Which biaxial strain in the (110) plane gives NbP (I4_1md) the wanted strain normal to the plane

The goal is to find the biaxial strain in the (110) plane at which the strain normal to the plane of NbP (I4_1md) comes to -1.10 %, give or take 0.30 %. The tool for this is SevenNet-0, run in SevenNet 0.13.0. The calculations could be run only at -3, -1.5, +1.5 and +3 %.

The first run, at +3 %, gives -2.31 %. So far the value is too low. Physics tells us that a crystal that is stretched in a plane usually gets thinner across it. That points the search toward +1.5 %. The run there gives -1.20 %. That counts as a match for -1.10 %. The search stops after two runs.